# Matching a required effective hole mass within a set of crystals of four elements

Which of 11 crystals of four elements has an effective hole mass of 0.468 mₑ, within 0.060 mₑ? This was determined by calculating the effective hole mass of one candidate at a time in Quantum ESPRESSO with PBE. For each candidate, band gap is already known from earlier calculations and is listed here:

```
candidate  structure  band gap (eV)
MgPb2SeS2       Immm            0.6
ScInSi2O7         C2            3.5
Ba3AlPO7      P6_3mc            3.4
Sc2AlGaN4         Cm            1.1
ZrHf2GeO8      P-4m2            1.1
Sc2Al3BN6       P3m1            2.2
TiSnPb2O6        R3m            2.6
ZrHfGe2O8       C2/m            1.4
ZrPbSeO2      P4/mmm            1.0
CsInTeSe        Fmmm            1.5
Y2ScInN4         R3m            0.9
```

Among crystals of four elements, band gap and effective hole mass mostly rise together according to earlier results. This trend was used to pick the next candidate.

ZrHf2GeO8 was calculated first and gives 1.355 mₑ.

This is too high, so a crystal with a smaller band gap is taken next: MgPb2SeS2, with a band gap of 0.6 eV. It gives 0.248 mₑ.

The linear estimate based on the last two points gives a band gap of about 0.7 eV. Among the candidates not yet calculated, Y2ScInN4 is closest at 0.9 eV. It gives 0.437 mₑ.

For Y2ScInN4, 0.437 mₑ is obtained, close enough to 0.468 mₑ, so the search ends after three runs.